Choice of share of P replaced by As for a required median optical transition energy in MgP4 (P2_1/c)

Task: find the share of P replaced by As at which the median optical transition energy of MgP4 (P2_1/c) reaches 4.639 eV, within 0.060 eV. Calculations use r2SCAN (shifted to the evGW0@r2SCAN gap) in VASP 6.6.1. We can run at 0, 12.5, 50, 75 and 100 % and at no other setting.

We begin at 12.5 % and get 5.358 eV. That is too high. One run does not show which way to go, so a second run is made at 0 %. It gives 5.535 eV. By a straight line through the last two results, the target lies at about 63 %. Closest setting: 75 %. It gives 4.602 eV. This falls within the tolerance, and the search is done.